**Adjusting the strain along [001] under uniaxial stress to obtain a chosen uniaxial stress for YPt (Pnma)**

This study searches for the strain along [001] under uniaxial stress that brings the uniaxial stress of YPt (Pnma) to 1.09 GPa, to within 0.20 GPa, using r2SCAN calculations in VASP 6.6.1. Only the settings -2.4, -1.2, +1.2 and +2.4 % were available for the runs.

A first calculation at -1.2 % returns -1.14 GPa. At this point the result is too low. It is known that more stretching needs more tensile stress. This points the search toward +2.4 %, where the value is 1.95 GPa.

From the last two runs, a linear estimate puts the target at about +1.4 %. The closest setting available is +1.2 %, and there the result is 1.06 GPa. This meets the target of 1.09 GPa within the tolerance, so the search stops after three runs.